The task: find the uniaxial strain along x that gives MoTe2 (P6_3/mmc) an energy above the undeformed crystal of 4.1 meV/atom, within 0.5 meV/atom. We calculate with PBEsol in the unnamed code. Only a fixed set of settings is available: -3, -2.4, -1.8 and −1.2 %.

The first run, at −1.2 %, gives 1.6 meV/atom.

Physics points the way here: the energy rises as the crystal is deformed further. With the value too low, we pick −1.8 %. The result is 3.8 meV/atom. Target met: −1.8 % yields 3.8 meV/atom. This takes two runs.